This section finds the biaxial strain in the (0001) plane that gives GaBAsP (R3m) a band gap of 0.816 eV, within 0.020 eV. All runs used r2SCAN as implemented in VASP. Only -1.2, 0, +1.2 and +2.4 % are available as settings for the runs.

Starting at +2.4 %, we obtain 1.139 eV. Since the first run used an extreme setting and came out too high, the search could only continue in one direction. +1.2 % was next and gave 1.064 eV. The value moved toward the target but did not reach it. The next run, at 0 %, gives 0.957 eV. The linear estimate is -1.6 %. The nearest setting we can use is -1.2 %. It gives 0.815 eV. This is within the tolerance, and the search ends.